**Matching a required band gap within a set of films that contain magnesium**

This record covers a search among 13 films that contain magnesium for a band gap of 2.006 eV within 0.100 eV. The band gap of each candidate was calculated individually, using PBE in VASP. The mean nearest-neighbour distance of each candidate was already known from earlier calculations and is listed below.

\begin{tabular}{lrrr}
\hline
candidate & crystal structure & film & mean nearest-neighbour distance (Å) \\
\hline
Mg3Zn2O5(110) & I4/mmm & 8.6 Å & 2.12 \\
MgS(10-10) & P6\_3mc & 3.5 Å & 2.29 \\
MgPbO2(100) & P4/nmm & 9.6 Å & 2.10 \\
La2MgTiO6(010) & P2\_1/c & 11.3 Å & 2.04 \\
MgW(100) & Cmmm & 8.4 Å & 2.70 \\
MgCd2Se3(10-10) & P6\_3mc & 3.8 Å & 2.57 \\
MgZn4Te5(11-20) & R3m & 4.4 Å & 2.61 \\
Mg4CdAg5(110) & P4/mmm & 9.5 Å & 2.86 \\
MgO(10-10) & P6\_3/mmc & 9.1 Å & 2.00 \\
MgZn(100) & Pmmn & 9.3 Å & 2.77 \\
Mg5Ge(10-10) & R32 & 7.8 Å & 2.83 \\
MgNi2AgGe2(100) & Pmn2\_1 & 8.1 Å & 2.47 \\
MgTiO3(001) & C2/m & 11.8 Å & 1.91 \\
\hline
\end{tabular}

For films that contain magnesium, earlier results indicated that the band gap was mostly smaller where the mean nearest-neighbour distance was larger. The search made use of this.

MgW(100) was calculated first. Its band gap came out at 0.000 eV.

Since the value fell short of the target, Mg3Zn2O5(110) was chosen for its smaller mean nearest-neighbour distance of 2.12 Å. The result was 2.056 eV.

This crystal matched the requirement, and the search ended after two runs.